Question for this entry: at which biaxial strain in the (001) plane does the volume per atom of CaTiB4C4 (P4/m) come to 8.568 Å³ (within 0.020 Å³)? I answer it with PBEsol runs in VASP. I can only run the calculations at -3, -2, -1 and 0 %.

Starting at 0 %, I get 9.067 Å³. Result is too high. From physics, stretching a crystal usually gives it more volume. Next I ran -2 %, and it gave 8.735 Å³.

The last two runs, joined by a straight line, point to about -3.0 %. The closest I can take is -3 %, which gives 8.574 Å³. Good enough: the result is within tolerance, and I made three runs in total.